The biaxial strain in the (100) plane required for the mean nearest-neighbour distance of Y3Ga9Pt2 (Immm) to reach 2.703 Å, within a tolerance of 0.001 Å, is located by a series of PBE runs in VASP 6.6.1. Only the settings -0.5, 0, +0.5 and +1 % were accessible to the calculations.

The first run, at 0 %, gives 2.698 Å. The value obtained so far was too low. Since stretching a crystal usually moves its atoms apart, the search was moved to +0.5 %, where 2.703 Å was obtained. The tolerance is therefore satisfied, and the search was completed after two runs.